# A target density and where to find it among crystals that contain sulfur

Which of these 14 crystals that contain sulfur has a density of 8.13 g/cm³, within 0.20 g/cm³? The density is calculated for one candidate at a time with RPBE+D4 in VASP. The candidates and their known mean atomic mass are as follows.

```
candidate    structure  mean atomic mass (u)
WS           CsCl type                 108.0
ZnS           wurtzite                  48.7
MgS          rock salt                  28.2
BaS          rock salt                  84.7
PbS          CsCl type                 119.6
EuS          rock salt                  92.0
MoS2          P6_3/mmc                  53.4
WS2           P6_3/mmc                  82.7
MnS          rock salt                  43.5
MgS        zinc blende                  28.2
CdS        zinc blende                  72.2
PtS2         CdI2 type                  86.4
TaS2         CdI2 type                  81.7
CdS          rock salt                  72.2
```

Earlier results for crystals that contain sulfur show that those with a higher mean atomic mass mostly have a higher density. We use this to choose the next candidate.

First up is PbS, with a density of 8.50 g/cm³.

That is too high, so next is a crystal with a lower mean atomic mass. This is WS, at 108.0 u, and it gives 13.67 g/cm³.

The rule of thumb fails for WS, whose result moved away from the target. The mean atomic mass is clearly not the whole story. Since the result is too high, we turn to MoS2, which has a lower mean atomic mass (53.4 u). It gives 5.31 g/cm³.

That is below the target. A crystal with a higher mean atomic mass should help, so WS2 (82.7 u) is next, giving 8.20 g/cm³.

That matches 8.13 g/cm³ within the tolerance, so this is our crystal.